Screening crystals that contain gallium for band gap

The search looks among 10 crystals that contain gallium for one with a band gap of 1.74 eV, within 0.07 eV. Candidates are calculated one by one with LDA in GPAW 26.7.0. All calculations use crystal structures relaxed previously with PBEsol. The mean atomic mass is already known for each candidate:

| candidate | structure | mean atomic mass (u) |
|---|---|---|
| GaSb | P4/mmm | 95.7 |
| Sc2AlGaO6 | P-6m2 | 28.3 |
| Al3Ga2InP6 | Cm | 43.4 |
| Hf3ZnGa3Co2 | P-6 | 103.1 |
| Ga2PN | Cm | 46.1 |
| RbGa4Tl3Te4Se4 | C222 | 112.7 |
| GaInNiTe4 | I-4 | 107.7 |
| ZnBeGaCuS4 | I-4 | 42.0 |
| ScGaCu2O4 | P312 | 38.2 |
| Al3Ga3PN5 | P1 | 32.6 |

Among crystals that contain gallium, a higher mean atomic mass has mostly gone with a smaller band gap in earlier results. The search uses this to pick the next candidate. For Al3Ga2InP6, the first candidate, the band gap comes out as 1.33 eV. Too low, so the search moves to a lower mean atomic mass. Sc2AlGaO6, with 28.3 u, gives 3.13 eV. A linear estimate from the last two results gives a mean atomic mass of about 40.0 u. Of the remaining candidates, ScGaCu2O4 (38.2 u) is closest. It yields 1.64 eV. This is too low, so a crystal with a lower mean atomic mass is next: Al3Ga3PN5, at 32.6 u. It gives 1.71 eV. This is the crystal sought. The search took four runs.